To find which of 16 crystals that contain phosphorus reaches a minimum direct gap of 2.09 eV within 0.08 eV, candidates are calculated in turn with r2SCAN+D3(BJ) in GPAW. The calculations start from structures that had previously been relaxed with PBEsol. The mean atomic mass is already known for each candidate and is listed in the following table.

| candidate | structure | mean atomic mass (u) |
|---|---|---|
| Al2GaAs2P | P3m1 | 50.75 |
| AlGa2P3 | I-4m2 | 43.23 |
| CaBe2P2 | P-3m1 | 24.01 |
| In4SbAsP2 | Pmm2 | 89.74 |
| ZnGeP2 | I-42d | 49.99 |
| In3AsP2 | Imm2 | 80.22 |
| GaAlP2 | R3m | 39.66 |
| AlGaInP3 | P3m1 | 50.74 |
| Al2InAsP2 | Imm2 | 50.94 |
| GaInAsP | Pm | 72.61 |
| Ga2In4As5P | C2 | 83.69 |
| In3SbAsP | Cm | 95.35 |
| In3As2P | P3m1 | 87.55 |
| AlGa3Sb2P2 | Pmm2 | 67.70 |
| Ga2InAs2P | I-4m2 | 72.51 |
| Ga2InP3 | I-4m2 | 57.86 |

Among crystals that contain phosphorus, a higher mean atomic mass has mostly gone together with a smaller minimum direct gap in earlier results, and the search uses this as a guide.

We begin with GaAlP2, for which the calculation gives 2.36 eV. As the result exceeds the target, we turn to a crystal with a higher mean atomic mass, namely AlGaInP3 (50.74 u), which yields 1.55 eV. Joining the last two results with a straight line points to a mean atomic mass of about 43.35 u. Among those still untried, AlGa2P3 (43.23 u) is nearest, and its result is 2.11 eV. The result falls within the tolerance, so this crystal is the one sought, found after three runs.